Finding the strain along [0001] under uniaxial stress that gives Hf2NbN3 (P-3m1) a desired mean nearest-neighbour distance

To find out which strain along [0001] under uniaxial stress gives Hf2NbN3 (P-3m1) a mean nearest-neighbour distance of 2.230 Å, within 0.001 Å, we carry out a series of PBEsol calculations in Quantum ESPRESSO 7.5. Calculations are available only at the following settings: 0, +1.5, +3 and +4.5 %.

A first calculation at 0 % yields 2.216 Å. With the result too low, we can rely on a simple physical fact: stretching a crystal usually moves its atoms apart. The setting that this suggests next is +1.5 %, and it gives 2.220 Å. Following a straight line through the previous two results leads to about +5.2 %, so the next run is at +4.5 %. It gives 2.230 Å. With that, the target is met within the tolerance, and the search ends.